At what share of K replaced by Rb does K3Cr2AgO8 (P-3m1) reach a lattice parameter c of 7.85 Å, within 0.01 Å? Calculations with PBE in GPAW can answer that, as follows. Of all the settings one might want, only 0, 33.3, 66.7 and 100 % can actually be computed.

Starting at 33.3 %, the calculation gives 7.74 Å. This is too low. One run does not show which direction to move in, so the second run is at 0 %, giving 7.66 Å.

Drawing a straight line through the last two points puts the target near 79 %. I used 66.7 %, the closest available setting, and got 7.85 Å. This result is close enough to 7.85 Å, and the search ends after three runs.

Here are all the runs described above, in the order they were made:

<table>
<tr><th>share replaced (%)</th><th>c (Å)</th></tr>
<tr><td>33.3</td><td>7.74</td></tr>
<tr><td>0</td><td>7.66</td></tr>
<tr><td>66.7</td><td>7.85</td></tr>
</table>